At what share of Sb replaced by Bi is the lattice parameter b of In4SbAsP2 (P1) equal to 7.666 Å, within 0.004 Å? We answer with PET-OMat-S runs in UPET. Only the settings 0, 33.3, 66.7 and 100 % can be used for runs.

Start at 66.7 %: the result is 7.643 Å. One run below the target fixes no direction, so a second is made at 33.3 %, giving 7.616 Å. A linear estimate gives about 95 %. The nearest setting that can be run is 100 %. It gives 7.668 Å. This is within the tolerance, and the search stops here, after three runs.